The task is set for AlRu (CsCl type). At which biaxial strain in the plane normal to [111] does its volume per atom come to 13.13 Å³, within 0.03 Å³? Calculations with PBEsol in the unnamed plane-wave code are used to answer this. Runs are possible only at -2.5, -2.08, -1.67, -1.25, -0.83, -0.42, 0, +0.42, +0.83, +1.25, +1.67, +2.08 and +2.5 %.

The first run is made at +1.67 %. It gives 13.50 Å³.

-0.83 % is chosen next. The reason is that the current value is too high and stretching a crystal usually gives it more volume. The run at -0.83 % gives 13.05 Å³.

By a linear estimate, about -0.39 % is needed. This is rounded to -0.42 %. There, 13.12 Å³ is obtained.

The tolerance is met, so no further runs are needed.